For SiGe (zinc blende), the thickness of a hydrogen-capped film with (110) faces is sought at which the minimum direct gap equals 1.530 eV to within 0.070 eV. The calculations employ r2SCAN and were run in VASP 6.6.1. Runs are possible at 3.9, 7.8, 11.7 and 15.7 Å and at no other settings.

The initial run was made at 15.7 Å and produced 1.104 eV.

The starting setting was the most extreme one available. Its value fell short of the target. Settings on the far side do not exist, so the search moved the other way. With 11.7 Å, the value is 1.215 eV.

The last step went in the right direction but not far enough, so the next run was made further on, at 7.8 Å. It gave 1.481 eV.

The search is therefore complete, having required three runs in total.